### Finding the pressure that gives Ba2SrZr2SnO9 (P3m1) a chosen minimum direct gap

My aim was to find the pressure for which the minimum direct gap of Ba2SrZr2SnO9 (P3m1) comes to 4.16 eV with an accuracy of 0.01 eV. I did this with PBE in VASP. Runs were possible only at 0, 4, 8, 12 and 16 GPa, so I had to choose from these values.

I began with a run at 0 GPa, which gave 4.07 eV. Since I had started at one end of the range and the result was too low, I could only move in one direction. I chose 4 GPa next, and it gave 4.16 eV. That is close enough to the target of 4.16 eV, and the search ended after two runs.